We look for a substitution energy of 1.3 eV, within 0.2 eV, among 11 antimony-doped crystals. Each candidate is calculated separately. The method is SevenNet-l3i5, the program SevenNet 0.13.0.

Below is the change in volume per atom of each candidate, as found in earlier calculations.

| candidate | crystal structure | defect | change in volume (%) |
|---|---|---|---|
| Si7Ge | R-3m | Sb-doped, +0.8% biaxial strain in the (0001) plane, cell of 32 atoms | 1.278 |
| Si6Ge3Sn2C | P1 | Sb-doped, cell of 48 atoms | 0.853 |
| CaLa2SnO6 | R-3 | Sb-doped, cell of 40 atoms | -0.678 |
| SiSnC2 | P3m1 | Sb-doped, cell of 36 atoms | -0.044 |
| Mg3Pb4Se4S3 | R3m | Sb-doped, cell of 42 atoms | 1.311 |
| RuSi | CsCl type | Sb-doped, cell of 32 atoms | 1.990 |
| SiGeSn2O8 | Cmmm | Sb-doped, cell of 24 atoms | 1.522 |
| SiGe3 | R3m | Sb-doped, cell of 28 atoms | 1.586 |
| ScTaPb2O6 | Amm2 | Sb-doped, cell of 30 atoms | -0.117 |
| MgZnO2 | Pm | Sb-doped, cell of 24 atoms | 4.429 |
| MgO | rock salt | Sb-doped, cell of 32 atoms | 6.785 |

Earlier results hold a useful hint for antimony-doped crystals. Those with a larger change in volume per atom tend to have a higher substitution energy. So the change in volume per atom guides the search.

Our first choice is Sb-doped SiSnC2. The calculated substitution energy is 0.3 eV. The result is too low. A crystal with a larger change in volume per atom should help. We choose Sb-doped Si6Ge3Sn2C, at 0.853 %, and get 0.5 eV. A linear estimate through the two most recent results gives a change in volume per atom of about 4.441 %. Of the candidates still available, Sb-doped MgZnO2 lies nearest at 4.429 %, and its result is 4.9 eV. Linear estimate puts the change in volume per atom at about 1.503 %, so Sb-doped SiGeSn2O8 (1.522 %) is next. It gives 1.4 eV. With this crystal the search is complete.